## Selecting among films with (001) faces that contain fluorine by ionisation energy

Which of 16 films with (001) faces that contain fluorine has an ionisation energy of 3.12 eV, within 0.20 eV? We answer this by calculating the ionisation energy of one candidate after another with PBEsol in Quantum ESPRESSO. For each candidate, the band gap from earlier calculations is given below.

```
candidate         crystal structure                     film  band gap (eV)
NaAsHF5(001)                      –    8 Å, H at the surface          5.570
Li2TiF6(001)               P4_2/mnm                   13.4 Å          4.719
Li4NF(001)                   I4_1/a                    9.8 Å          1.006
NaF(001)                  rock salt                    9.3 Å          5.702
NaMgF3(001)                    Pnma                   10.7 Å          5.874
PbF2(001)                  P4_12_12                   10.0 Å          3.838
RbLiF2(001)                    C2/c                    7.7 Å          5.188
K2MnF4(001)                  I4/mmm                   13.1 Å          0.959
NaAsClF5(001)                     –   8 Å, Cl at the surface          3.631
Cs3HF2(001)                    Immm                   12.8 Å          2.511
NaZnF3(001)                    Pnma                    8.1 Å          3.725
ZrNF(001)                    P2_1/c                    5.3 Å          1.418
KSbF6(001)                    Fm-3m                    4.5 Å          5.477
CaF2(001)                      Pnma                   13.9 Å          6.558
Sr10H2N5F3(001)                   –   13 Å, H at the surface          1.319
Sr10Br2N5F3(001)                  –  13 Å, Br at the surface          1.107
```

Among films with (001) faces that contain fluorine, a larger band gap mostly goes with a higher ionisation energy, according to earlier results. The search uses this trend.

The calculation begins with RbLiF2(001) and yields 6.08 eV. Being above the target, the result calls for a smaller band gap. The next candidate, Cs3HF2(001) at 2.511 eV, gives 3.16 eV. It is the crystal that was looked for, and the search ends here.